## Selection from crystals that contain oxygen by band gap

This search looked among 12 crystals that contain oxygen for one with a band gap of 2.49 eV, within 0.10 eV, calculating one candidate after another with PBEsol in GPAW. Relaxation of the structures had been done with PBE, ahead of the calculations listed here. Known values of the mean atomic mass for the candidates were as follows:

| candidate | mean atomic mass (u) |
|---|---|
| GaInO3 (R32) | 46.51 |
| Na2O (P6_3/mmc) | 20.66 |
| CaCO3 (Ama2) | 20.02 |
| GeO2 (C2/c) | 34.88 |
| Zn2SiO4 (I-42d) | 31.83 |
| CoBiO3 (P4mm) | 63.18 |
| BaO (rock salt) | 76.66 |
| La2YAlO6 (P4/mmm) | 48.97 |
| ScGaO3 (R32) | 32.54 |
| NbWO4 (Cmmm) | 56.79 |
| SrZrAl2O6 (P4/mmm) | 32.88 |
| RuWO4 (Pmmm) | 58.15 |

For crystals that contain oxygen, a higher mean atomic mass had mostly gone with a smaller band gap in earlier results, and this was used to decide which candidate to try. First, NbWO4 was calculated: 0.00 eV. Being too low, the result pointed to a lower mean atomic mass. Zn2SiO4 (31.83 u) was calculated next and gave 2.54 eV. Its result matched 2.49 eV within the tolerance, which made it the crystal looked for.